### Finding the biaxial strain in the (001) plane at which Nb6C5 (C2/m) reaches a target volume per atom

We want a volume per atom of 12.42 Å³ for Nb6C5 (C2/m), within 0.03 Å³. The setting to change is the biaxial strain in the (001) plane. All runs are SevenNet-l3i5 calculations in SevenNet 0.13.0. Only a fixed set of settings can be used. These are -2.4, -1.2, 0, +1.2 and +2.4 %.

Our first calculation is at -1.2 %. It yields 12.26 Å³. The last run gives a value that is too low. The next setting follows from the fact that stretching a crystal usually gives it more volume. It is +1.2 %, and it gives 12.59 Å³. Fit a straight line to the last two points. It predicts the target at about 0.0 %. So we try 0 %, which gives 12.43 Å³. This meets the target. The search is over after three runs.

All runs described above are listed here in order.

```
strain (%)  volume per atom (Å³)
-1.2                       12.26
1.2                        12.59
0                          12.43
```